To find the biaxial strain in the (010) plane at which the volume per atom of TaNbP2 (C2) comes to 15.96 Å³, give or take 0.02 Å³, I did a series of PET-OMat-S runs in UPET 0.3.1. Runs are possible at -1, -0.5, 0, +0.5 and +1 % and at no other settings.

At 0 % the result is 16.04 Å³. The result so far is too high. Since stretching a crystal usually gives it more volume, I moved to −0.5 %, which gives 15.95 Å³. With 15.95 Å³ at −0.5 %, the target of 15.96 Å³ is met. I needed two runs.